Problem: at which biaxial strain in the (0001) plane does the density of Ta4MnS8 (P6_3/mmc) reach 6.782 g/cm³, to within 0.020 g/cm³? This is answered by calculations with CHGNet 0.3.0 in the chgnet package. The available settings are -1.2, 0, +1.2 and +2.4 %. Runs cannot be performed anywhere else.

A first calculation at 0 % yields 6.961 g/cm³. At present the value is too high. It is known that stretching a crystal usually lowers its density, so the search moves to +1.2 %. This gives 6.857 g/cm³. A linear estimate from the last two runs puts the target near +2.1 %. We take the closest setting, +2.4 %, and obtain 6.770 g/cm³. This is within the tolerance of the target, so the search ends here.